## Biaxial strain in its plane required for a given ionisation energy of Ge2TeSe (single layer)

For Ge2TeSe (single layer), the biaxial strain in its plane was sought at which the ionisation energy equals 4.29 eV to within 0.01 eV, using CP2K with LDA. Runs can be carried out at 0, +0.5, +1 and +2 % and at no other settings.

At 0 %, the first calculation yielded 4.22 eV.

A value that was too low was obtained with the first run, which used an extreme setting. Settings on one side only are left to be tried. +0.5 % was run next and yielded 4.29 eV. This lies within the tolerance, and the search was completed.